# Finding the pressure that gives AlNi (CsCl type) a set Debye temperature

We want the pressure at which the Debye temperature of AlNi (CsCl type) reaches 538.82 K, within 2.00 K. PBEsol calculations in VASP answer this. Our data set gives results at 0, 2.5, 5 and 7.5 GPa only.

The search starts at 0 GPa, with a result of 528.58 K. With the first run placed at the extreme end of the range and its result too low, the search could only move in one direction. 5 GPa was therefore tried next, giving 550.20 K. The linear estimate from the last two runs is about 2.4 GPa. The nearest setting we can use is 2.5 GPa. The result is 539.90 K. This lies within the tolerance of the target, so the search ends.